Picking one of the crystals of two elements by its volume per atom

Among 10 crystals of two elements, we want one whose volume per atom is 23.2 Å³, within 0.6 Å³. The volume per atom comes from LDA calculations in SIESTA, one crystal at a time.

We already know the mean atomic mass of all candidates. The table gives it.

| candidate | mean atomic mass (u) |
|---|---|
| Ge3Pb (P-4m2) | 106.27 |
| CuS (NiAs type) | 47.80 |
| PbSe (Cmcm) | 143.09 |
| WS2 (CdI2 type) | 82.65 |
| CaF2 (fluorite) | 26.02 |
| Ge9Sn (Imm2) | 77.24 |
| InP (wurtzite) | 72.90 |
| Mg3Bi (Cu3Au type) | 70.47 |
| VO2 (C2/m) | 27.65 |
| ZrSe2 (fluorite) | 83.06 |

Earlier results for crystals of two elements show a pattern. Those with a higher mean atomic mass mostly have a larger volume per atom. This guides our choice. First we calculate WS2. Its volume per atom is 16.7 Å³. This falls short. We try Ge3Pb, with a higher mean atomic mass of 106.27 u. It gives 26.8 Å³. This is too high. So we pick a crystal with a lower mean atomic mass: ZrSe2, with 83.06 u. It gives 22.7 Å³. The search ends here, after three runs. This is the crystal we looked for.